This entry finds the strain along [0001] under uniaxial stress at which the uniaxial stress of In2AsP (R3m) reaches -0.39 GPa, within 0.07 GPa. Calculations with GFN1-xTB in tblite supply each value. Runs are possible at -1, -0.5, +0.5 and +1 % only.

Starting at +1 %, the calculation gives 0.70 GPa.

The value so far is too high. Since more stretching needs more tensile stress, the search moves to -0.5 %, which gives -0.35 GPa. The value falls within the tolerance of the target, which ends the search.